Here are 12 crystals of three elements. We want one whose formation energy comes to −0.466 eV/atom, within 0.060 eV/atom. Candidates are calculated one after another with r2SCAN+D3(BJ) in GPAW 26.7.0.

For every candidate, the mean atomic mass is already known:

| candidate | structure | mean atomic mass (u) |
|---|---|---|
| InSb3Te6 | Pm | 124.57 |
| Re4Se5S3 | Cm | 102.99 |
| Pt3SnSe8 | C2/m | 111.31 |
| HfTaSe4 | P-3m1 | 112.55 |
| Hf2TiTe6 | P-3m1 | 130.05 |
| NbW3S8 | Pm | 75.08 |
| K2BaS2 | P-3m1 | 55.93 |
| Sb4Te3Se3 | P2/m | 110.68 |
| AlHO2 | Cmc2_1 | 15.00 |
| NbW3S8 | Cm | 75.08 |
| PtSeS | P2_1/m | 102.04 |
| TiSnSe4 | P-3m1 | 80.41 |

For crystals of three elements, the mean atomic mass and the formation energy tend to rise together. Earlier results show that a higher mean atomic mass mostly means a higher formation energy. The search follows that hint.

The first calculation is for NbW3S8 (Cm). It yields −1.082 eV/atom. The result falls short. We turn to a crystal with a higher mean atomic mass: Re4Se5S3, at 102.99 u. Its result is −0.355 eV/atom. Following a straight line through the last two points leads to a mean atomic mass of about 98.73 u. Among the remaining crystals, PtSeS is closest, at 102.04 u. It yields −0.470 eV/atom. This crystal is the one the search was looking for.